This entry records a search for the biaxial strain in the (110) plane at which ThAl2Au2 (P4/nmm) attains a volume per atom of 20.14 Å³ to within 0.03 Å³, using r2SCAN in the unnamed plane-wave code. Calculations for this entry are available only at -1.5, -0.75, 0, +0.75 and +1.5 %.

The search begins at -0.75 %, where the result is 19.98 Å³. Given that stretching a crystal usually gives it more volume, a result that is too low calls for a move toward +0.75 %. The run there gives 20.29 Å³. A straight line through the last two runs reaches the target at about +0.02 %. The nearest available setting is 0 %, which gives 20.13 Å³. With this the result falls inside the tolerance, so no further runs are needed.